Pressure as a control on the mean nearest-neighbour distance of MoSeO4 (Cmmm)

The aim is to find the pressure at which MoSeO4 (Cmmm) attains a mean nearest-neighbour distance of 1.9730 Å, to within 0.0010 Å. Calculations with PBEsol in VASP provide the answer. Runs are available at 0, 2.5, 5 and 7.5 GPa and at no other settings.

We begin at 0 GPa and obtain 1.9820 Å. The value so far is too high. Since pressure usually brings the atoms closer together, the search moves to 2.5 GPa, which gives 1.9732 Å. This is within the tolerance of the target value, so the search ends.